A mean nearest-neighbour distance of 2.402 Å, within 0.020 Å, is the target for a search among 12 crystals of space group P-6m2. The calculations use PBEsol in GPAW, one candidate after another.

The mean atomic mass of each candidate is already known:

| candidate | mean atomic mass (u) |
|---|---|
| TlBiS2 | 119.4 |
| Co6WMo | 79.2 |
| InNi4Ge | 70.4 |
| NiMo5 | 89.7 |
| Al2Co3Ru3 | 66.7 |
| Co2AuSn | 108.4 |
| Y2Se2S | 73.6 |
| Co3NiCu3Ag | 66.8 |
| TaNbIn2Se4 | 102.4 |
| CsLaHf2Se6 | 110.3 |
| MgCuO2 | 30.0 |
| Mn2CoCuGe2 | 62.9 |

The search is guided by a trend seen in earlier results for crystals of space group P-6m2: where the mean atomic mass is higher, the mean nearest-neighbour distance is mostly larger as well.

The calculation for Co3NiCu3Ag comes first and yields 2.485 Å. The result is too high. A crystal with a lower mean atomic mass follows, Mn2CoCuGe2 at 62.9 u, and gives 2.403 Å. This is the crystal that was looked for, and the search stops here.